From a set of 8 barium-doped crystals that contain oxygen, a crystal with a gap between filled and empty levels of 5.1 eV (tolerance 0.2 eV) is sought. The calculations are carried out with HSE06 in the unnamed code, for one candidate at a time.

Previous calculations give the following values of the change in volume per atom for the candidates.

```
candidate,crystal structure,defect,change in volume (%)
SrSiO3,cubic perovskite,"Ba-doped, cell of 40 atoms",1.4
K2Ge2Pb2O7,P-3,"Ba-doped, cell of 39 atoms",-1.9
MgO2,Pa-3,"Ba-doped, cell of 48 atoms",5.0
ZrO2,P4_2/nmc,"Ba-doped, cell of 48 atoms",3.7
KNbO3,Amm2,"Ba-doped, cell of 30 atoms",-1.5
CaWO4,I4_1/a,"Ba-doped, cell of 24 atoms",7.4
HfSiO4,I4_1/amd,"Ba-doped, cell of 48 atoms",4.0
SrTiO3,I4/mcm,"Ba-doped, cell of 40 atoms",6.9
```

In earlier results for barium-doped crystals that contain oxygen, those with a larger change in volume per atom have, for the most part, a larger gap between filled and empty levels. The selection of candidates takes this into account.

1. The first candidate is Ba-doped CaWO4, whose gap between filled and empty levels comes out as 5.9 eV.
2. With the value too high, Ba-doped MgO2 is chosen next for its smaller change in volume per atom of 5.0 %. The calculation returns 5.8 eV.
3. That is too high, so the next candidate has a smaller change in volume per atom: Ba-doped HfSiO4, at 4.0 %. It gives 0.7 eV.

The search ends here without a match. Judging by the results obtained so far and by the rule that guided the search, the crystal sought should have a change in volume per atom between 4.0 % and 5.0 %, yet none of the candidates not yet computed falls within that interval. The closest value found was that of Ba-doped MgO2, at 5.8 eV.